### Which of the crystals with the half-Heusler structure has the wanted density of states near the Fermi level

We look among 12 crystals with the half-Heusler structure for one whose density of states near the Fermi level is 0.264 states/eV per atom, to within 0.060 states/eV per atom. Each candidate is calculated separately with LDA in SIESTA 5.4.2. The crystal structures were relaxed beforehand with PBEsol, a different method from the one used here. Known beforehand, the mean atomic mass of the candidates:

| candidate | mean atomic mass (u) |
|---|---|
| YAuPb | 164.36 |
| MnNiSb | 78.46 |
| VPtSi | 91.37 |
| YGaPb | 121.94 |
| VNiP | 46.87 |
| CoMoSi | 60.99 |
| AlCoPt | 93.67 |
| PtIrSi | 138.46 |
| HfCoSi | 88.50 |
| NiPtSi | 93.95 |
| YZnPb | 120.50 |
| AlCoNi | 48.20 |

Earlier results on crystals with the half-Heusler structure link the two properties. Where the mean atomic mass is higher, the density of states near the Fermi level is mostly lower, and this guides which candidate to try.

We start with VNiP, which gives 0.893 states/eV per atom.

Too high. So next a crystal with a higher mean atomic mass: VPtSi, whose mean atomic mass is 91.37 u. It gives 0.842 states/eV per atom.

Above target. Next is YGaPb, with a higher mean atomic mass of 121.94 u. Result: 0.730 states/eV per atom.

Too high, so we go to a higher mean atomic mass: PtIrSi (138.46 u), which gives 0.297 states/eV per atom.

That matches the target of 0.264 states/eV per atom, so this crystal is the one, found after four runs.